Among 16 crystals of space group P4_2/mmc, which one has a density of 2.90 g/cm³, within 0.20 g/cm³? I find out with PBE calculations in VASP 6.6.1, one crystal at a time.

Below is the mean atomic mass of all candidates, known before the search.

```
candidate  mean atomic mass (u)
LiH                        3.97
BeGe2                     51.42
S                         32.06
As2Te                     92.48
MgBeI4                    90.15
GaAs                      72.32
Be2Al                     15.00
NaPS                      28.67
CdHgP                    114.66
Co2Sn                     78.86
BC2                       11.61
PtS2                      86.40
I                        126.90
Ca2ScC                    34.28
Ga2GeO2                   48.81
Zr2BiN2                   83.89
```

To pick candidates, I rely on what earlier results show for crystals of space group P4_2/mmc: those with a higher mean atomic mass mostly have a higher density.

1. Starting with Ca2ScC, I find 1.79 g/cm³.
2. Too low. The next candidate should have a higher mean atomic mass, so I pick BeGe2 (51.42 u), which gives 2.87 g/cm³.

That fits 2.90 g/cm³ within the tolerance, and the search ends after two runs.